### Selection of a crystal by density of states near the Fermi level from crystals of the CsCl type that contain nickel

The question is which of 8 crystals of the CsCl type that contain nickel has a density of states near the Fermi level of 1.40 states/eV per atom, within 0.04 states/eV per atom. The density of states near the Fermi level is calculated with PW91 in FLEUR, one candidate at a time. All calculations start from geometries that had been relaxed with PBE. The mean atomic mass of each candidate is already known and is listed in the following table.

| candidate | mean atomic mass (u) |
|---|---|
| MnNi | 57 |
| NiPd | 83 |
| GaNi | 64 |
| AlNi | 43 |
| BeNi | 34 |
| TiNi | 53 |
| NiMo | 77 |
| FeNi | 57 |

Earlier results for crystals of the CsCl type that contain nickel show that those with a higher mean atomic mass mostly have a higher density of states near the Fermi level, and this trend guided the choice. A calculation for BeNi, the first candidate, yields 0.48 states/eV per atom. Too low a value calls for a higher mean atomic mass, so GaNi, with 64 u, follows and gives 0.45 states/eV per atom. The outcome for GaNi runs counter to the expected trend, so the mean atomic mass cannot be the sole guide. Since the value falls short of the target, the next candidate is NiPd, whose mean atomic mass is higher at 83 u. Its result is 1.41 states/eV per atom. Its result meets the target of 1.40 states/eV per atom within the tolerance, which identifies it as the crystal sought.